Among 12 crystals of space group P3m1 that contain arsenic, I'm looking for one whose density comes to 4.61 g/cm³, within 0.04 g/cm³. Method: RPBE in SIESTA 5.4.2, one candidate per run. Known mean atomic mass for all candidates:

| candidate | mean atomic mass (u) |
|---|---|
| GaIn2As2P | 80.03 |
| AlIn2As3 | 80.23 |
| In3Sb2As | 110.48 |
| In3SbAsP | 95.35 |
| Al3SbAsP | 51.43 |
| Ga3AlAs4 | 66.98 |
| Al2GaAs2N | 47.92 |
| In3As2P | 87.55 |
| Al2GaSbAs2 | 65.88 |
| Ga3SbAs2 | 80.13 |
| Ga3SbAsP | 72.80 |
| In2AsP | 83.88 |

Earlier results for crystals of space group P3m1 that contain arsenic show that those with a higher mean atomic mass mostly have a higher density as well. That guides which candidate to try.

First candidate: In3Sb2As. Its density comes out at 5.12 g/cm³.

That's too high, so next is a crystal with a lower mean atomic mass: In3SbAsP, at 95.35 u. It gives 4.94 g/cm³.

The last two results, joined by a straight line, point to a mean atomic mass of about 67.61 u. Among the candidates left, Ga3AlAs4 is nearest, with 66.98 u, and gives 4.45 g/cm³.

A linear estimate from the two most recent results suggests a mean atomic mass of approximately 76.24 u. The nearest remaining candidate is Ga3SbAsP, with 72.80 u, which yields 4.64 g/cm³.

This crystal fits the target of 4.61 g/cm³. The search ends here.